Goal: among 12 crystals that contain aluminium, find one whose band gap is 1.491 eV within 0.100 eV. Method: PW91 calculations in PySCF, one candidate after another. The crystal structures were relaxed beforehand with a different method, PBEsol.

The mean atomic mass is known for all candidates and is given below.

| candidate | mean atomic mass (u) |
|---|---|
| BaZrAl2O6 (R32) | 37.9 |
| Nb3Al (Pm-3n) | 76.4 |
| Al3GaO6 (R3) | 24.7 |
| AlP (wurtzite) | 29.0 |
| Al2S3 (Cc) | 30.0 |
| Al2In2SbAs3 (Pmm2) | 78.8 |
| Al3InP4 (P-43m) | 40.0 |
| AlGa3P4 (P3m1) | 45.0 |
| AlP (zinc blende) | 29.0 |
| AlGaRu2 (P4/mmm) | 74.7 |
| AlIn2SbP2 (Imm2) | 73.4 |
| AlAs (wurtzite) | 51.0 |

Earlier results for crystals that contain aluminium show that those with a higher mean atomic mass mostly have a smaller band gap. This rule guides the choice of the next candidate.

We start with Al3InP4, which gives 1.799 eV. To lower the result, we choose a higher mean atomic mass. The candidate AlGa3P4 (45.0 u) gives 1.434 eV. This matches the target of 1.491 eV within the tolerance, so this crystal is the one we are looking for.